**Electron affinity across films that contain phosphorus: looking for a match to the target**

This entry follows a search among 13 films that contain phosphorus for an electron affinity of 3.15 eV, to within 0.04 eV. Each candidate was calculated in turn with PBE0@PBE in GPAW. Be aware that the structures were not relaxed with the same method. The relaxation was done earlier with PBE. The band gap of each candidate is known from earlier calculations and listed below.

| candidate | crystal structure | film | band gap (eV) |
|---|---|---|---|
| Al3Ga2As2P3(100) | Imm2 | 7.9 Å | 2.6 |
| GaInAsP(11-20) | P3m1 | 4.1 Å | 3.3 |
| InP(110) | zinc blende | 6.3 Å | 1.9 |
| GaAlP2(11-20) | P3m1 | 5.8 Å | 2.5 |
| AlGa3BP5(100) | – | 9 Å, B at the surface | 2.2 |
| Al4GaAs2P3(100) | Imm2 | 7.9 Å | 2.7 |
| Al2AsP(010) | Cm | 17.9 Å | 2.4 |
| AlGa2P3(010) | Imm2 | 11.7 Å | 2.5 |
| AlIn2AsP2(11-20) | P3m1 | 8.3 Å | 2.7 |
| AlGa2As2P(11-20) | P3m1 | 4.0 Å | 3.2 |
| GaInP2(11-20) | R3m | 6.1 Å | 1.9 |
| AlP(11-20) | wurtzite | 3.9 Å | 3.7 |
| Ge15P2N18(0001) | – | 8 Å, P at the surface | 2.8 |

Within films that contain phosphorus, the band gap and the electron affinity have mostly moved in opposite directions in earlier results: a larger band gap, a smaller electron affinity. That helps decide where to look.

Starting with Ge15P2N18(0001), the calculated electron affinity is 4.16 eV. Too high, so we looked for a larger band gap. The choice is AlP(11-20), whose band gap is 3.7 eV, and the result is 3.13 eV. That settles it. This crystal is the one looked for, after two runs in total.